In this exercise, the band gap of 8 crystals that contain magnesium is calculated one at a time with r2SCAN+rVV10 in the unnamed code until one comes within 0.20 eV of 0.81 eV.

The table below lists the formation energy of every candidate, taken from earlier calculations.

| candidate | structure | formation energy (eV/atom) |
|---|---|---|
| MgZnO2 | Pmn2_1 | -2.28 |
| MgBe3O4 | I-42m | -2.89 |
| MgHfN2 | P3m1 | -1.62 |
| MgGa2Se4 | R-3m | -0.91 |
| Mg2Zn3CdO6 | R3 | -1.99 |
| MgSnO2 | P4mm | -1.93 |
| MgGe2SnO5 | P3m1 | -1.48 |
| Mg4ZrHfO8 | C2/m | -3.28 |

Among crystals that contain magnesium, earlier results show that a higher formation energy mostly goes with a smaller band gap. We use this to choose the next candidate. As a first candidate, MgBe3O4 gives 6.68 eV. Too high. A higher formation energy is needed, so MgGa2Se4 (-0.91 eV/atom) is next, giving 0.79 eV. That is within the tolerance, so this crystal is the answer, found after two runs.